**Progress on finding a wanted ionisation energy among films with (11-20) faces**

We search 11 films with (11-20) faces for one with an ionisation energy of 6.1 eV, within 0.1 eV, and calculate the ionisation energy with PBEsol in SIESTA for one candidate at a time. A relaxation with r2SCAN provides the crystal structures for these calculations. The candidates and their band gaps, known from earlier calculations, appear in the table.

```
candidate,crystal structure,film,band gap (eV)
Zn4HgTe5(11-20),R3m,6.5 Å,1.7
KAsF6(11-20),R-3,7.4 Å,5.5
NaSnP(11-20),P6_3mc,7.9 Å,1.0
Al2CO(11-20),P-6m2,3.5 Å,2.3
Ga4BSb2As3(11-20),R3m,8.0 Å,0.6
ScInN2(11-20),P3m1,7.1 Å,1.4
BaMgC2O6(11-20),R-3m,10.1 Å,3.8
ZnSe(11-20),wurtzite,8.1 Å,2.4
Tl3AsSe3(11-20),R3m,9.8 Å,1.2
B2PN(11-20),R3m,5.8 Å,1.1
ScInO3(11-20),P3m1,11.8 Å,2.1
```

The search relies on earlier results for films with (11-20) faces, in which a larger band gap mostly comes with a higher ionisation energy.

First we calculate ScInN2(11-20) and obtain 4.4 eV. We are below the target and move to a larger band gap: Al2CO(11-20), at 2.3 eV, yields 5.5 eV. A linear estimate from the last two results suggests a band gap of roughly 2.8 eV. The closest remaining candidate is ZnSe(11-20), with 2.4 eV, whose calculation yielded 6.0 eV. This crystal meets the criterion, and the search closes.